For MgTi2O4 (spinel), the pressure is varied until the density equals 4.103 g/cm³ within 0.009 g/cm³. Each run uses SCAN in VASP 6.6.1. Runs are possible only at the following settings: 0, 2.5, 5 and 10 GPa.

The search starts at 0 GPa, which gives 4.060 g/cm³. 5 GPa is chosen next because the value so far is too low and pressure raises the density. It gives 4.155 g/cm³. The last two runs define a straight line that meets the target at about 2.3 GPa. At 2.5 GPa, the nearest setting available, the result is 4.109 g/cm³. That lies within the tolerance, so no further run is needed. Total: three runs.

Below, the complete sequence of runs is given as a table, from first to last.

| pressure (GPa) | density (g/cm³) |
|---|---|
| 0 | 4.060 |
| 5 | 4.155 |
| 2.5 | 4.109 |